Among 16 crystals that contain boron, one with a net spin moment per atom within 0.040 μB of 1.365 μB is sought. Calculations with r2SCAN in the unnamed plane-wave code are run for one candidate at a time. These calculations start from structures that had already been relaxed with PBE. Each candidate's density of states near the Fermi level comes from earlier calculations and is shown in the following table.

| candidate | structure | DOS within 0.2 eV of the Fermi level (states/eV per atom) |
|---|---|---|
| FeB | Pnma | 0.57 |
| FeCoB2 | Pmn2_1 | 0.44 |
| Al2FeB6 | R-3m | 0.19 |
| Al2CoB6 | R-3m | 0.20 |
| MnAl2B6 | R-3m | 0.23 |
| TiFeB2 | Pmn2_1 | 0.34 |
| Mn2WB4 | Immm | 0.29 |
| FeNiB2 | I-4m2 | 0.46 |
| Zn2Co6BN | P4/mmm | 0.50 |
| FeCo3B2 | Fmm2 | 0.40 |
| Mn6Zn2BN | P4/mmm | 0.40 |
| Zn2Fe6BN | P4/mmm | 0.67 |
| FeCoB2 | P2_1/m | 0.47 |
| Fe3CoB2 | Fmm2 | 0.53 |
| FePdB2 | I-4m2 | 0.41 |
| VFeB2 | Amm2 | 0.45 |

For crystals that contain boron, earlier results suggest that the net spin moment per atom is mostly larger where the density of states near the Fermi level is higher. Candidates are chosen with this in mind. A first calculation for Al2FeB6 yields a net spin moment per atom of 0.262 μB. With the result too low, Zn2Co6BN follows, having a higher density of states near the Fermi level of 0.50 states/eV per atom. It gives 0.811 μB. Too low. The search turns to Zn2Fe6BN, whose density of states near the Fermi level of 0.67 states/eV per atom is higher, and finds 1.387 μB. The target of 1.365 μB is met by Zn2Fe6BN, at 1.387 μB, and the search ends after three runs.